## Dependence of the strain normal to the plane of NiSe2 (CdI2 type) on biaxial strain in the (0001) plane

This section finds, by r2SCAN+D3(BJ) calculations in the unnamed plane-wave code, the biaxial strain in the (0001) plane at which the strain normal to the plane of NiSe2 (CdI2 type) comes within 0.3 % of 3.1 %. Calculations are available only at -2.4, -1.2, +1.2 and +2.4 %.

The first run, at -1.2 %, gives 1.5 %.

It is known that a crystal that is stretched in a plane usually gets thinner across it. As the value so far is too low, the search continued with -2.4 %. The result was 3.3 %.

This meets the target within the tolerance. No further runs were made.

Exactly 3.1 % corresponds, by interpolation between the runs, to about -2.27 %.